Which of 13 crystals that contain cadmium has a mean nearest-neighbour distance of 2.420 Å, within 0.010 Å? To find out, I calculated the mean nearest-neighbour distance for one candidate at a time. I used PET-MAD-S 1.6 in UPET 0.3.1. The mean atomic mass does not need to be calculated. The table lists it for every candidate.

```
candidate            mean atomic mass (u)
AlGa2Cd3Bi3Te3 (Cc)                126.12
Cd5Se2S3 (R3m)                      81.62
Y2Mg3Cd5 (Amm2)                     81.28
CaCdC2O6 (R-3)                      27.25
Zn3Cd4Te7 (Imm2)                   109.93
CdZnS2 (Pmn2_1)                     60.48
MgCdS2 (P-4m2)                      50.21
ZnCdSn2As4 (I-4)                    89.36
CdZnS2 (P6_3mc)                     60.48
ZnBeCd2Se4 (Pm)                     76.89
Cd2HgSeS2 (I-4m2)                   94.75
Li2CdSnS4 (Pmn2_1)                  46.66
Cd3HgTe2S2 (P3m1)                  107.14
```

We use a trend to guide the search. For crystals that contain cadmium, earlier results link a higher mean atomic mass to a larger mean nearest-neighbour distance in most cases. First, MgCdS2 is calculated. The result is 2.476 Å. This is too high. The next choice is Li2CdSnS4, which has a lower mean atomic mass of 46.66 u. Its result is 2.425 Å. The target of 2.420 Å is met within the tolerance. The search over crystals took two runs.